For SrIn2P2 (P6_3/mmc), at which strain along [0001] under uniaxial stress does the minimum direct gap come to 0.400 eV within 0.010 eV? This is settled by PBEsol calculations in VASP. Runs can only be done at -1.5, 0, +1.5 and +3 %. Nothing in between is available.

A first calculation at -1.5 % comes out at 0.191 eV.

As the opening run used the end-most setting and the result was too low, the search can only go one way from here. +1.5 % gave 0.369 eV.

That step helped but fell short, and the next run goes on to +3 %. Result: 0.425 eV.

Closing this one unmatched. +3 % is the closest result (0.425 eV), but like its neighbour it sits outside the tolerance. Since 0.400 eV lies between the results for +1.5 % and +3 %, a straight-line estimate puts it at about +2.3 %.